Task: find which of 11 crystals of three elements has a transverse speed of sound of 2.5 km/s, within 0.1 km/s. Transverse speed of sound calculated one candidate at a time with r2SCAN in the unnamed code.

Candidates with their volume per atom, as calculated before:

| candidate | volume per atom (Å³) |
|---|---|
| MgGa2Se4 (I-4) | 25.60 |
| Al2Ni3Pt3 (Fmmm) | 13.01 |
| SiGe2Sn (P-4m2) | 24.77 |
| InAlN2 (P3m1) | 12.93 |
| SiPbC2 (P3m1) | 14.07 |
| In2AsP (Pmn2_1) | 27.07 |
| TiAlCu (P3m1) | 14.64 |
| AgPdSn2 (P-3m1) | 21.54 |
| Ti3Cu2Mo (P4/mmm) | 14.81 |
| Al3PN2 (P3m1) | 13.27 |
| GaAlAs2 (P-4m2) | 22.83 |

Guide for the search: in earlier results for crystals of three elements, transverse speed of sound mostly falls as volume per atom rises, a larger volume per atom going with a lower transverse speed of sound.

Run 1, TiAlCu: transverse speed of sound 3.2 km/s. Too high, so the search moves to a larger volume per atom. AgPdSn2, with 21.54 Å³, gives 1.6 km/s. Below target, so smaller volume per atom next: Ti3Cu2Mo, volume per atom 14.81 Å³, gives 2.5 km/s. That meets the target of 2.5 km/s, so this crystal is the one looked for. Stopped after three runs.